## Band gap of CsNaS (P4/nmm) as a function of pressure

This run series determines the pressure at which the band gap of CsNaS (P4/nmm) reaches 2.67 eV, within 0.02 eV. Each run is a PBEsol calculation in SIESTA. Calculations are restricted to the settings 0, 0.5, 1 and 1.5 GPa.

The starting setting is 0.5 GPa. The calculated value there is 2.64 eV. This value is too low. A single run does not show which direction raises it. A second run is therefore made at 0 GPa. It gives 2.55 eV. The last step increased the distance to the target. The next setting, 1 GPa, lies on the other side. The calculation gives 2.72 eV. No available setting meets the tolerance. The neighbouring settings 0.5 GPa and 1 GPa give results on either side of 2.67 eV. Of the two, 0.5 GPa comes closest, with 2.64 eV. Linear interpolation places the target near 0.69 GPa.

All runs from this workflow are collected in the following table. They appear in the order of execution.

| pressure (GPa) | band gap (eV) |
|---|---|
| 0.5 | 2.64 |
| 0 | 2.55 |
| 1 | 2.72 |